Here I look among 9 crystals of three elements for one with a Fermi velocity of 5.290 ×10⁵ m/s within 0.200 ×10⁵ m/s, calculating each candidate in turn with BLYP in Quantum ESPRESSO. I took the crystal structures from earlier relaxations with PBE.

The mean atomic mass of each candidate is already known and listed below.

```json
[
  {"candidate": "MgRuN2", "structure": "R3m", "mean atomic mass (u)": 38.35},
  {"candidate": "Cd2AsI", "structure": "R-3m", "mean atomic mass (u)": 106.66},
  {"candidate": "CuAg2Sn", "structure": "P3m1", "mean atomic mass (u)": 99.50},
  {"candidate": "TiAl2Co", "structure": "P3m1", "mean atomic mass (u)": 40.19},
  {"candidate": "TiAl2Ag", "structure": "P3m1", "mean atomic mass (u)": 52.43},
  {"candidate": "Cd2SbI", "structure": "R-3m", "mean atomic mass (u)": 118.37},
  {"candidate": "TiAl2Ni", "structure": "P3m1", "mean atomic mass (u)": 40.13},
  {"candidate": "W2CO", "structure": "P-6m2", "mean atomic mass (u)": 98.92},
  {"candidate": "V2CO", "structure": "P-6m2", "mean atomic mass (u)": 32.47}
]
```

I choose using a trend from earlier results for crystals of three elements: where the mean atomic mass is higher, the Fermi velocity is mostly higher as well.

My first choice is CuAg2Sn, which gives 9.428 ×10⁵ m/s. The result is above the target. Next I try TiAl2Ag, whose mean atomic mass is lower (52.43 u), and obtain 2.327 ×10⁵ m/s. The result is below the target. Next I try W2CO, whose mean atomic mass is higher (98.92 u), and obtain 5.344 ×10⁵ m/s. This crystal meets the requirement, and the search ends.